Which pressure brings the volume per atom of NdTaZnPbO6 (F-43m) to 12.05 Å³ within 0.06 Å³? Runs with PBE in VASP answer this. We can only run the calculations at 0, 5, 10, 15 and 20 GPa.

First run: 0 GPa, giving 13.12 Å³. Because pressure lowers the volume per atom, a result that is too high calls for a move toward 10 GPa. That run gives 12.38 Å³.

A linear estimate from the last two runs points to about 14.5 GPa. We run the nearest setting, 15 GPa, and get 12.08 Å³. This is within the tolerance, so the search ends.

Below is the full list of runs, in the order they were made.

```
pressure (GPa),volume per atom (Å³)
0,13.12
10,12.38
15,12.08
```